This section locates the strain along [010] under uniaxial stress at which the calculated minimum direct gap of Al4AsP3 (Amm2) equals 1.240 eV, within 0.008 eV. All runs use PBEsol in VASP 6.6.1. The accessible settings are restricted to -1.2, 0, +1.2 and +2.4 %.

A first calculation at 0 % returns 1.307 eV. The value is too high. To learn which way to move, a second run at −1.2 % is made, giving 1.323 eV.

That step was in the wrong direction. A run on the opposite side, at +1.2 %, yields 1.240 eV. This value falls inside the tolerance, which concludes the search.